We are looking for a crystal among 14 copper-doped crystals whose substitution energy is 8.2 eV to within 0.1 eV. The substitution energy is calculated for one candidate after another, using r2SCAN in the unnamed code.

We begin with what earlier calculations tell us: the distance to the site's neighbours of every candidate, shown in the table below.

| candidate | crystal structure | defect | mean distance to neighbours (Å) |
|---|---|---|---|
| Pt5Rh | P4/mmm | Cu-doped, cell of 54 atoms | 2.7196 |
| PtSi | Pnma | Cu-doped, cell of 32 atoms | 2.6296 |
| In3Au4Sn3 | P3m1 | Cu-doped, cell of 30 atoms | 2.7451 |
| ThNi2B2C | I4/mmm | Cu-doped, cell of 30 atoms | 2.1683 |
| BN | wurtzite | Cu-doped, cell of 48 atoms | 1.8215 |
| NbN | WC type | Cu-doped, cell of 36 atoms | 2.3211 |
| CoSi | CsCl type | Cu-doped, cell of 32 atoms | 2.4245 |
| Zn4SeS3 | R3m | Cu-doped, cell of 32 atoms | 2.3121 |
| Rb2MnS2 | Ibam | Cu-doped, cell of 30 atoms | 2.3779 |
| CoSi2 | fluorite | Cu-doped, cell of 24 atoms | 2.3816 |
| AlFe3 | Fm-3m | Cu-doped, cell of 32 atoms | 2.4817 |
| ZrNi2Si2 | I4/mmm | Cu-doped, cell of 25 atoms | 2.3026 |
| MgZn5O6 | Cm | Cu-doped, cell of 36 atoms | 1.9757 |
| MoN | P6_3mc | Cu-doped, cell of 32 atoms | 2.2066 |

To choose among the candidates, we relied on a trend seen in earlier results for copper-doped crystals: a larger distance to the site's neighbours mostly goes with a lower substitution energy. First we calculate Cu-doped Zn4SeS3, which gives 1.9 eV. This is too low, so we next take a crystal with a smaller distance to the site's neighbours: Cu-doped BN, whose distance to the site's neighbours is 1.8215 Å. It gives 8.2 eV. This is the crystal we were looking for, so the search ends here after two runs.